# Biaxial strain in the (001) plane needed for a target volume per atom in HfTi2N3 (C2/m)

HfTi2N3 (C2/m): vary biaxial strain in the (001) plane until the volume per atom is 10.028 Å³ (tolerance 0.040 Å³). Calculated with PET-OMat-S using UPET. Runs are available only at -3, -1.5, 0, +1.5 and +3 %.

Run 1, at 0 %: 10.393 Å³. -3 % was chosen next because stretching a crystal usually gives it more volume and the value so far is too high. It gives 10.001 Å³. That meets the tolerance. No further runs needed. Interpolated setting for exactly 10.028 Å³: about -2.79 %.